**Finding a suitable work function among films that contain germanium**

Which of 10 films that contain germanium has a work function of 4.9 eV, to within 0.1 eV? We calculate the work function for one candidate at a time, using PBEsol in Quantum ESPRESSO.

Before we begin, it helps to look at the mean nearest-neighbour distance of each candidate, known from earlier calculations.

| candidate | crystal structure | film | mean nearest-neighbour distance (Å) |
|---|---|---|---|
| CoNiGe2(010) | Pmc2_1 | 17.6 Å | 2.3038 |
| TiGe2(100) | Fddd | 6.3 Å | 2.5401 |
| TiVSi3Ge(100) | C2 | 6.2 Å | 2.4881 |
| ScVSi2Ge2(010) | Amm2 | 3.6 Å | 2.4991 |
| GeSn2Pb3(010) | Imm2 | 7.0 Å | 2.8508 |
| Ti5Al2Ge8(010) | – | 11 Å, Al at the surface | 2.5875 |
| ZrPtGe2(100) | Pmn2_1 | 8.2 Å | 2.5909 |
| TiSiGe(100) | Fdd2 | 4.9 Å | 2.3489 |
| Mn3Ge(111) | Cu3Au type | 4.1 Å | 2.3530 |
| Si3Ge2C(100) | I-4m2 | 5.4 Å | 2.1616 |

A helpful pattern from earlier results on films that contain germanium is that a larger mean nearest-neighbour distance usually comes with a smaller work function. We follow it when choosing.

Our first calculation is for TiVSi3Ge(100), and it gives 4.3 eV.

We are below the target, so we go to Si3Ge2C(100), whose mean nearest-neighbour distance is smaller at 2.1616 Å. This gives 5.0 eV.

This is close enough, so this crystal is our answer after two runs.